Target: electron affinity of 3.98 eV, tolerance 0.05 eV. Candidates: 12 films with (11-20) faces. Method: PBE+D3(BJ). Program: GPAW 26.7.0. Calculations are made one candidate at a time. Atomic positions and cell parameters were taken from a preceding PBE relaxation.

Earlier calculations give the following values of band gap for the candidates.

```
candidate,crystal structure,film,band gap (eV)
Cd3TeSeS(11-20),P3m1,8.8 Å,1.399
Ga2PN(11-20),R3m,5.3 Å,0.674
HgCdSe2(11-20),P3m1,4.4 Å,1.726
Cd2Si2SbAs3(11-20),–,"8 Å, Sb at the surface",0.259
CdSnTe3(11-20),R3m,8.8 Å,0.751
Ge3Sn(11-20),R3m,"4.2 Å, H-capped",1.648
InCuO2(11-20),P3m1,3.5 Å,0.851
AlGaBiSb(11-20),–,"9 Å, Bi at the surface",0.592
SiPb(11-20),wurtzite,4.4 Å,0.499
Ga2InSb2P(11-20),P3m1,6.5 Å,0.476
Zn2SeS(11-20),P3m1,7.9 Å,2.322
ZnBeTeS(11-20),R3m,3.9 Å,3.271
```

Earlier results for films with (11-20) faces show that those with a larger band gap mostly have a smaller electron affinity. This guides the choice of candidates. The first candidate is Zn2SeS(11-20). Its electron affinity is 3.71 eV. Since the value falls short of the target, the search moves to a smaller band gap. HgCdSe2(11-20), at 1.726 eV, gives 3.98 eV. With 3.98 eV, HgCdSe2(11-20) fulfils the condition, and the search ends after two runs.